The volume per atom of MoS2 (R3m) should come to 16.565 Å³, within 0.030 Å³. The pressure that achieves this is sought with PBE+D3(BJ) in VASP 6.6.1. At 0, 0.5, 1 and 2 GPa a run is possible, and at no other setting.

The first run, at 0 GPa, gives 17.169 Å³. Because pressure lowers the volume per atom, a value that is too high calls for a move toward 1 GPa. There the result is 16.847 Å³.

By a linear estimate, the target lies near 1.88 GPa. The next run uses the nearest setting, 2 GPa, and returns 16.579 Å³. Close enough to 16.565 Å³. The search stops after three runs.